This search concerns AlN (wurtzite). We want the biaxial strain in the (10-10) plane at which its volume per atom is 10.03 Å³, within 0.01 Å³. All runs use revPBE+D3(BJ) in CP2K. Pick the setting from this list: -1, -0.5, 0, +0.5 and +1 %. Other values cannot be run.

We start at -0.5 %. The result is 10.10 Å³. The value so far is too high. Since stretching a crystal usually gives it more volume, we move to -1 %. It gives 10.03 Å³. The result is within the tolerance. The search is done.